Ionisation energy of films that contain silicon: locating a target value

Among 9 films that contain silicon, we look for one with an ionisation energy of 8.068 eV, to within 0.100 eV. Candidates are calculated one after another with WC in GPAW 26.7.0. The geometries come from an earlier relaxation with r2SCAN.

Previous calculations provide the band gap of all candidates. They are collected in the following table.

| candidate | crystal structure | film | band gap (eV) |
|---|---|---|---|
| SiGe(100) | Ama2 | 9.8 Å, H-capped | 0.99 |
| Si3GeSn2(11-20) | P3m1 | 4.1 Å, H-capped | 1.98 |
| LiSi2N3(110) | Cmc2_1 | 13.8 Å | 3.71 |
| TiSiO4(010) | Pmc2_1 | 15.3 Å | 3.12 |
| HfSiC2(11-20) | P3m1 | 6.7 Å | 1.14 |
| BeSiAs2(110) | I-42d | 11.3 Å | 0.44 |
| SiO2(0001) | P3_221 | 5.5 Å | 3.78 |
| SiC(10-10) | wurtzite | 16.0 Å, H-capped | 2.40 |
| SiGeO4(100) | Cmmm | 12.3 Å | 2.78 |

Within films that contain silicon, earlier results show that candidates with a larger band gap mostly have a higher ionisation energy. The next candidate is chosen accordingly.

1. First candidate: Si3GeSn2(11-20), with 4.932 eV.
2. Since the value is below the target, we move to a larger band gap and take SiO2(0001), whose band gap is 3.78 eV. The result is 8.027 eV.

This is the crystal that was looked for. The search took two runs.